Minimum optical phonon frequency of SrCd3F8 (Pm-3m) as a function of pressure

This record follows a search for the pressure that brings the minimum optical phonon frequency of SrCd3F8 (Pm-3m) to 102 cm⁻¹, within 4 cm⁻¹. All runs used PBEsol in VASP. Keep in mind that runs exist for 0, 2, 4, 6 and 8 GPa only.

The first run, at 0 GPa, gives 51 cm⁻¹. The first run was made at an extreme setting, and the result was below the target. Only one side of the range is left to try. With 4 GPa the value is 91 cm⁻¹. A straight line through the two latest points meets the target at roughly 5.1 GPa, so the next run is at the nearest available setting, 6 GPa. It yields 109 cm⁻¹. No setting reaches the target. The neighbouring settings 4 GPa and 6 GPa give results on either side of 102 cm⁻¹, but neither is within the tolerance. The closer one is 6 GPa, with 109 cm⁻¹. A straight line between the two results reaches 102 cm⁻¹ at about 5.2 GPa.